Search among crystals of space group Cmmm for a given density

Among 11 crystals of space group Cmmm, the search is for one with a density of 13.1 g/cm³ within 0.3 g/cm³, using PBE calculations in VASP 6.6.1, one candidate at a time. The table below lists the mean atomic mass, already known, for each candidate.

```
candidate,mean atomic mass (u)
GeSnTe4,116.96
Y3NbO7,42.87
SrMn4PbO6,50.88
Hf2NiRu,129.19
WMoSi4,65.36
ScNbO4,33.64
TiVSi2,38.74
Fe5Ni,56.32
CrMoO4,35.32
Al6CoPt5,99.69
TaV4CrO12,34.93
```

Guiding the choice is a trend seen in earlier results for crystals of space group Cmmm, where a higher mean atomic mass mostly goes with a higher density. The search opens with TaV4CrO12, which gives 5.6 g/cm³. Too low. Next comes Hf2NiRu, whose mean atomic mass is higher, at 129.19 u, and its result is 12.9 g/cm³. That value lies close enough to 13.1 g/cm³, and this crystal ends the search after two runs.